The aim is to find the biaxial strain in the (001) plane for which LiInO2 (I4_1/amd) has a minimum optical phonon frequency of 119.7 cm⁻¹, to within 0.9 cm⁻¹. Calculations with PBEsol, carried out in VASP, serve this purpose. Calculations can be performed only at the following settings: -1, 0, +1 and +2 %.

At 0 %, the first run produces a value of 125.7 cm⁻¹.
The result lies above the target. Since one run alone does not show which way to go, a further calculation follows at +2 %. It yields 137.9 cm⁻¹.
Drawing a straight line through the two most recent runs gives an estimate of about −1.0 %. Of the available settings, −1 % lies nearest, and the run there gives 119.2 cm⁻¹.
With this result the target of 119.7 cm⁻¹ is met within the tolerance, and the search is complete.

The following table summarizes all runs in the order in which they were performed.

```
strain (%)  min. optical phonon at Γ (cm⁻¹)
0                                     125.7
2                                     137.9
−1                                    119.2
```